Which biaxial strain in the (001) plane gives Zr2SiSnO8 (I-4m2) a band gap of 3.58 eV, within 0.01 eV? Each run is an MS2 calculation in VASP 6.6.1. The calculations used structures previously relaxed with PBE. The available settings are -1, 0, +1 and +2 %, and no runs can be made at other values.

First run at 0 %: 3.62 eV. Above target. To find the direction, a second run at +1 %: 3.58 eV. This meets the target within the tolerance, and no further runs are needed.